### Finding the pressure at which AsCl5 (C2/m) reaches a given lattice parameter c

We want to find the pressure that brings the lattice parameter c of AsCl5 (C2/m) to 9.09 Å, with a tolerance of 0.04 Å, using HSE06+D3 calculations in VASP. Only the settings 0, 0.5, 1, 1.5 and 2 GPa are open to calculation, so the search proceeds over this list alone.

The first run, at 0 GPa, gives 9.39 Å.

At this stage the value is too high. It is known that pressure usually shortens the lattice parameters, and so the setting 1 GPa should bring the value closer to the target. The run gives 8.93 Å.

Drawing a straight line through the last two results, we expect the target near 0.65 GPa. We therefore run at 0.5 GPa, the closest setting available, and obtain 9.11 Å.

Since this is close enough to the target of 9.09 Å, no further runs are needed.

To close the exercise, the table below summarizes each run in the sequence in which it was made.

| pressure (GPa) | c (Å) |
|---|---|
| 0 | 9.39 |
| 1 | 8.93 |
| 0.5 | 9.11 |